Among 8 crystals that contain oxygen, which reaches a longitudinal speed of sound of 9.0 km/s to within 0.1 km/s? Calculations with SevenNet 0.13.0 at the SevenNet-l3i5 level, one crystal at a time, decide it.

Each candidate's volume per atom, from earlier calculations:

| candidate | structure | volume per atom (Å³) |
|---|---|---|
| ScAlIn2O6 | R3 | 11.68 |
| BaSrHfTiO6 | Pmmm | 13.61 |
| W3GeSn2O15 | Cm | 12.71 |
| TiVO4 | I4_1md | 10.51 |
| ZnCd4O5 | R-3m | 12.97 |
| Ca2ZrSnO6 | Pm | 14.27 |
| Rb3As5O9 | P31m | 22.04 |
| KScSn2O6 | Amm2 | 13.74 |

The choice is guided by earlier results for crystals that contain oxygen: where the volume per atom is larger, the longitudinal speed of sound is mostly lower.

We start with KScSn2O6, which gives 6.0 km/s. Below the target, hence TiVO4 next, whose volume per atom of 10.51 Å³ is smaller. Result: 9.0 km/s. This lies close enough to the target of 9.0 km/s, which makes this crystal the answer.